Matching a required band gap within a set of crystals of space group P1 that contain nitrogen

Among 14 crystals of space group P1 that contain nitrogen, one is sought whose band gap equals 2.79 eV within 0.10 eV. The candidates are calculated one after the other with PBE in CP2K. The structures entering these calculations were taken from an earlier relaxation with PBEsol.

The following table gives the mean atomic mass of all candidates, as known beforehand.

```
candidate     mean atomic mass (u)
YAlGaN3                       37.9
Al3GaB2N6                     21.4
AlGa3In2N6                    45.8
ZrHf2Si3N8                    46.0
Al3InB2N6                     25.1
Sc3Ga4InN8                    40.0
Mg4SiGeSn2N8                  34.2
Al3GaIn2N6                    38.7
Mg4HfSi2SnN8                  35.2
TaNbN                         96.0
ScGa2InN4                     44.4
Ti2SiGeN4O2                   28.4
Mg4ZrSi2SnN8                  29.7
Ga3In2AsN4                    57.0
```

The choice is guided by earlier results for crystals of space group P1 that contain nitrogen: where the mean atomic mass is higher, the band gap mostly takes a smaller value.

For Al3GaB2N6, the first candidate, the calculation gives 4.55 eV. The result lies above the target. The next choice is therefore ZrHf2Si3N8, whose mean atomic mass of 46.0 u is higher. Its result is 2.70 eV. This lies within the tolerance, and the crystal is accordingly the one sought.